# The formation energy of crystals that contain titanium and a search for a target value

The task: among 9 crystals that contain titanium, find one whose formation energy is −2.69 eV/atom, within 0.10 eV/atom. We run PBEsol in GPAW 26.7.0 for one crystal at a time. We do not need to calculate the mean atomic mass. It is known for all candidates:

| candidate | structure | mean atomic mass (u) |
|---|---|---|
| TiVSiGe | Cm | 50 |
| TiVO4 | Pmmm | 27 |
| TiTaAl2 | Amm2 | 71 |
| Ca2TiSnO6 | Fm-3m | 34 |
| Ti2RuSeS2 | C2 | 57 |
| Ba2TiPbO6 | Amm2 | 63 |
| BaSrTiNbO6 | F-43m | 46 |
| TiTaNb2 | P4mm | 104 |
| BaSrZrTiO6 | Pmmm | 46 |

To choose, we use what earlier results show for crystals that contain titanium. Those with a higher mean atomic mass mostly have a higher formation energy as well.

1. First up is Ba2TiPbO6, with a formation energy of −2.46 eV/atom.
2. That is too high. So next we pick a crystal with a lower mean atomic mass: TiVSiGe, at 50 u. It gives −0.42 eV/atom.
3. TiVSiGe moved us away from the target. The mean atomic mass alone does not decide the result. The search continues. We are above the target. So we look for a lower mean atomic mass. TiVO4, at 27 u, gives −2.71 eV/atom.

The calculation for TiVO4 gives −2.71 eV/atom, which meets the target. The search took three runs.